## Lattice parameter a of CuAu2Sn3 (P-31m) as a function of share of Au replaced by Ga

At which share of Au replaced by Ga does the lattice parameter a of CuAu2Sn3 (P-31m) reach 7.4354 Å, within 0.0050 Å? revPBE+D3(BJ) calculations in CP2K answer this. Calculations are available only at 0, 8.33, 12.5 and 25 %.

First run: 25 %, giving 7.4821 Å. A value above the target at the end of the range leaves only one direction open. The run with 12.5 % comes next and gives 7.4335 Å. This value is close enough to 7.4354 Å, so no further runs are needed. Total: two runs. The runs, interpolated, place exactly 7.4354 Å near 12.99 %.